We search 14 crystals of space group Cm for one with a density of 6.53 g/cm³ to within 0.10 g/cm³, running rVV10 calculations in the unnamed code one candidate at a time.

We already have the mean atomic mass for all candidates, as listed below.

```
candidate      mean atomic mass (u)
Bi3SbTe6                      151.4
Ge7SnO8                        47.2
InB2SbN2                       47.7
AlGa2Au3Se3S3                  90.9
ReSnSe2S2                      87.8
GeSn3O4                        61.6
Sc2TeSeS                       65.7
V2MoO8                         29.6
Sn3Pb3Te3SeS2                 125.3
W2MoS6                         72.9
Cd5Ge3O8                       56.7
Ge4Sn2Pb2SeS7                  77.9
Ge7SnSe8                       78.7
Ge7SnS8                        55.2
```

For crystals of space group Cm, earlier results suggest a simple guide: a higher mean atomic mass usually comes with a higher density.

For Ge7SnS8, the first candidate, we obtain 4.04 g/cm³. That is too low, so the next candidate should have a higher mean atomic mass: Sn3Pb3Te3SeS2, with 125.3 u. It gives 6.70 g/cm³. Too high. We move to AlGa2Au3Se3S3, whose mean atomic mass is lower at 90.9 u, and get 6.48 g/cm³. That matches the target of 6.53 g/cm³, so this is the crystal we were looking for, found after three runs.